Which of the 11 crystals that contain titanium has a density of states near the Fermi level of 0.35 states/eV per atom, to within 0.02 states/eV per atom? The density of states near the Fermi level is calculated for one candidate at a time with PBEsol in GPAW 26.7.0. The volume per atom of each candidate is known from earlier calculations and is listed below.

```
candidate           volume per atom (Å³)
TiMo2N (P4/nmm)                   12.534
TiAlRh2 (P4/mmm)                  14.005
HfTiNbN3 (I4mm)                   10.534
HfTiCrN3 (Imm2)                    9.891
TiFeO3 (R3c)                      10.167
HfTiMo2 (P2/m)                    16.580
TiAlCoRh (P4mm)                   13.033
TiTaRu2 (P4/mmm)                  14.786
Ti2Pd3MoGe3 (Amm2)                15.144
TiVSi2Ge2 (F222)                  14.019
Hf2TiCrN4 (Pmm2)                  10.301
```

Among crystals that contain titanium, a larger volume per atom has mostly gone with a higher density of states near the Fermi level in earlier results. The search uses this to decide which candidate to try.

1. The calculation for TiTaRu2, the first candidate, yields a density of states near the Fermi level of 0.78 states/eV per atom.
2. The result lies above the target. We therefore move to a smaller volume per atom and try HfTiNbN3 (10.534 Å³), which gives 0.38 states/eV per atom.
3. A linear estimate from the last two results suggests a volume per atom of roughly 10.215 Å³. The nearest remaining candidate is TiFeO3, at 10.167 Å³, which yields 0.41 states/eV per atom.
4. Unexpectedly, TiFeO3 moves the result away from the target, indicating that more than the volume per atom is at work. Further candidates are therefore calculated. Since the value is too high, HfTiCrN3 is tried next because of its smaller volume per atom of 9.891 Å³. Its result is 0.35 states/eV per atom.

At 0.35 states/eV per atom, the value for HfTiCrN3 is within tolerance, completing the search after four runs.